The question considered here is at which share of Hf replaced by Ti the volume per atom of ZrHf3O8 (P-42m) reaches 10.45 Å³, to within 0.05 Å³. It is answered by calculations with SevenNet-l3i5 in SevenNet 0.13.0. It should be understood that results can be obtained solely at 0, 33.3, 66.7 and 100 %.

The search begins at 66.7 %, where the value obtained is 10.72 Å³. This is too high. Since a single run does not show in which direction to proceed, a second run is made at 0 %. It gives 11.38 Å³. Drawing a straight line through the two most recent results, one expects the target at roughly 94 %. At 100 %, the nearest setting to this, the value is 10.46 Å³. This result agrees with the target of 10.45 Å³ within the tolerance, and the search ends after three runs.